Finding the pressure at which ZnSn2O3 (P4/nmm) reaches a wanted lattice parameter c

Using VASP with PBE+D3(BJ), we search for the pressure at which the lattice parameter c of ZnSn2O3 (P4/nmm) equals 13.26 Å, allowing 0.01 Å. Runs can be performed at 0, 0.5, 1 and 2 GPa, but not at any intermediate setting.

The first calculation, at 0 GPa, yields 13.43 Å.
The value we have is too high, and pressure usually shortens the lattice parameters. This places the next run at 1 GPa, which returns 13.26 Å.
This lies within the tolerance, which completes the search.